For GaAlN2 (P3m1), the aim is to find the biaxial strain in the (0001) plane at which the mean nearest-neighbour distance becomes 1.891 Å, within 0.002 Å. This was done with PBE, using VASP 6.6.1. I should say that runs are possible at -3.6, -2.4, -1.2 and 0 % and at nothing in between.

The first run was at -1.2 %, with a result of 1.914 Å. Up to now the value is too high. It is known that stretching a crystal usually moves its atoms apart. Following that, the search moves on to -3.6 %, where the result is 1.890 Å.

That meets the target within the tolerance, so there was no need to go further. In all, the search used two runs. Interpolating between the runs, exactly 1.891 Å would be reached at about -3.50 %.